# A target ionisation energy among films that contain oxygen

Which of 8 films that contain oxygen has an ionisation energy of 4.870 eV, within 0.100 eV? We calculated the ionisation energy for one candidate at a time with r2SCAN in the unnamed plane-wave code. The crystal structures had been relaxed beforehand with PBEsol.

The band gap of each candidate is already known from earlier calculations:

| candidate | crystal structure | film | band gap (eV) |
|---|---|---|---|
| CdTiO3(10-11) | R-3 | 13.0 Å | 3.3 |
| Sr2ZrHfO6(100) | I4/m | 8.6 Å | 4.2 |
| SrTaNO2(010) | Pmc2_1 | 5.7 Å | 3.1 |
| Ag2O(111) | Pn-3m | 8.1 Å | 0.8 |
| TiVO4(100) | P-42_1m | 9.1 Å | 0.3 |
| CuBiTeO(100) | P4/nmm | 8.0 Å | 0.2 |
| Sc2Si2O7(110) | C2/m | 15.2 Å | 4.7 |
| ZrTiPb2O6(010) | Amm2 | 4.0 Å | 1.7 |

Earlier results for films that contain oxygen suggest that the ionisation energy is mostly higher where the band gap is larger, and the search uses this as a guide.

First up is SrTaNO2(010): its ionisation energy comes out at 3.785 eV. Below the target, hence a larger band gap: Sc2Si2O7(110), with 4.7 eV, gives 7.520 eV. The last two results, taken on a straight line, point to a band gap near 3.6 eV. Next is CdTiO3(10-11), closest at 3.3 eV. It gives 6.433 eV. The closest result was 3.785 eV, obtained for SrTaNO2(010). That is not close enough, as the results and the guiding rule indicate a band gap between 3.1 eV and 3.3 eV, and no candidate left untried lies in that range. The search therefore closes without a result.